Matching a target formation energy within crystals that contain indium

Among 11 crystals that contain indium, we look for a formation energy of -1.52 eV/atom within 0.06 eV/atom, running PW91 calculations in GPAW for one candidate at a time.

Earlier calculations give the volume per atom for each candidate, as the table lists.

| candidate | volume per atom (Å³) |
|---|---|
| In4As3P (Amm2) | 28.53 |
| AlGa4InP6 (P3m1) | 21.98 |
| InCd (WC type) | 25.31 |
| InAuTe2 (R3m) | 34.48 |
| InW3 (Fm-3m) | 17.10 |
| Ga5InSb2AsP3 (Pm) | 25.17 |
| AlInCu2O4 (P-3m1) | 12.17 |
| AlGaIn2O6 (P-6m2) | 11.66 |
| AlGaInP3 (Imm2) | 22.66 |
| ScInN2 (R-3m) | 12.16 |
| In3SbAs2 (I-4m2) | 31.45 |

The choice follows a trend from earlier results for crystals that contain indium: where the volume per atom is larger, the formation energy is mostly higher.

First we calculate In3SbAs2 and obtain -0.20 eV/atom. Too high. We therefore turn to InW3, whose volume per atom is smaller at 17.10 Å³, and obtain 0.58 eV/atom. This time the rule of thumb fails: InW3 moves the result away from the target. We keep in mind that volume per atom is not all that counts and go on. We are above the target and move to a smaller volume per atom: AlGaIn2O6, at 11.66 Å³, yields -2.00 eV/atom. A linear estimate from the last two results suggests a volume per atom of roughly 12.67 Å³. The closest remaining candidate is AlInCu2O4, with 12.17 Å³, whose calculation yielded -1.52 eV/atom. This is the crystal in question, and the search ends after four runs.